### Finding the strain along [001] under uniaxial stress that gives MnAlFeSb (P2_1) a chosen density

The strain along [001] under uniaxial stress is varied until the density of MnAlFeSb (P2_1), calculated with SevenNet-0 in SevenNet, lies within 0.01 g/cm³ of 7.31 g/cm³. Calculations are available only at -3, -1.5, 0, +1.5 and +3 %.

The first run, at 0 %, gives 7.35 g/cm³.

The value so far is too high. Since stretching a crystal usually lowers its density, the next setting is +3 %, which gives 7.26 g/cm³.

By a straight line through the last two points the target lies at about +1.3 %. The run at +1.5 %, nearest to it, gives 7.31 g/cm³.

The search therefore ends, since the result is within the tolerance.

The table below lists all runs in the order in which they were made.

| strain (%) | density (g/cm³) |
|---|---|
| 0 | 7.35 |
| 3 | 7.26 |
| 1.5 | 7.31 |